At which strain along [010] under uniaxial stress does the volume per atom of ScAlO3 (C2/m) reach 10.672 Å³, within 0.010 Å³? To answer this, we ran PBE calculations in VASP. Runs exist for -3, -2, -1 and 0 % and for no other settings.

At -3 %, the first result is 10.467 Å³. So far the result is too low. We know that stretching a crystal usually gives it more volume, so the search moves to -1 %. That run gives 10.603 Å³.

A straight line through the last two runs reaches the target at about 0.0 %. The nearest available setting is 0 %, which gives 10.669 Å³. That result is within the tolerance, which ends the search.